# Mean nearest-neighbour distance of ZrNbVN3 (Imm2) as a function of biaxial strain in the (001) plane

Calculations with MACE-MPA-0 in MACE 0.3.16 are used to determine the biaxial strain in the (001) plane at which ZrNbVN3 (Imm2) has a mean nearest-neighbour distance of 2.1330 Å, within 0.0010 Å. Because the runs were restricted to -2.4, -1.6, -0.8 and 0 %, intermediate settings are not considered here.

The search begins at -1.6 %, where the result is 2.1408 Å. It is known that stretching a crystal usually moves its atoms apart. With the current value too high, the search therefore continues at -2.4 %, where the result is 2.1332 Å. This lies within the tolerance, and the search ends.